**Determination of the strain along [100] under uniaxial stress at which Ba2TiPbO6 (Pmm2) attains a target volume per atom**

Target: a volume per atom of 14.407 Å³ (tolerance 0.008 Å³) for Ba2TiPbO6 (Pmm2), adjusted through the strain along [100] under uniaxial stress. Method: r2SCAN, VASP. Calculations are available only at -3.6, -2.4, -1.2 and 0 %.

At −3.6 %, the first calculation yields 14.312 Å³. The result is too low. The side of the next step is fixed by the fact that stretching a crystal usually gives it more volume, and the run at −2.4 % gave 14.330 Å³. Moving on in the same direction to −1.2 % gives 14.402 Å³. This value lies within the tolerance of the target, and the search stops here.